## Finding the biaxial strain in the (0001) plane that gives InSe (P-6m2) a desired maximum zone-centre phonon frequency without LO shift

We next determine the biaxial strain in the (0001) plane that gives InSe (P-6m2) a maximum zone-centre phonon frequency without LO shift of 230.6 cm⁻¹, within 1.0 cm⁻¹, through a series of PBE+D3(BJ) calculations in GPAW. Runs are available at -3, -1.5, 0, +1.5 and +3 % and at no other settings.

Our first calculation was done at 0 %. It yields 224.8 cm⁻¹.

This is too low. We needed a second point to see which direction helps and chose +1.5 %, which gives 218.7 cm⁻¹.

The linear estimate based on the last two runs is about -1.4 %. Running at -1.5 %, the nearest setting on offer, gives 230.6 cm⁻¹.

This is within the tolerance of the target value, so the search ends here after three runs.